Using PBE as run in GPAW 26.7.0, calculations are performed for Ge3SnTeSe3 (Pm) at several values of the shear strain between [100] and [010] until its band gap lies within 0.005 eV of 0.287 eV. The geometries were taken from an earlier relaxation with rev-vdW-DF2. For this question, the available settings are 0, +1.8, +3.6 and +5.4 %. Runs at any setting in between cannot be made.

As a starting point, a run at 0 % yields 0.299 eV.

The search began at one of the two extreme settings, and the value obtained there was too high. This leaves only the settings on a single side as options, and +3.6 % was run next. It gave 0.257 eV.

Drawing a straight line through the last two runs places the target near +1.0 %. The closest setting that can be used is +1.8 %, and there the result is 0.285 eV.

This is close enough to the target to end the search, which took three runs in total.